The aim was to find the biaxial strain in the (001) plane that brings the band gap of MgZnO2 (P4/mmm) to 1.176 eV, within 0.010 eV. The calculations used PBE in CP2K 2026.2. Calculations are available only at 0, +1, +2 and +3 %.

We started at 0 % and obtained 1.369 eV. The search began at an extreme setting. That run gave a value above the target. All remaining candidates therefore lie on one side. The next run, at +2 %, gives 1.172 eV. This meets the tolerance. In total, the search required two runs.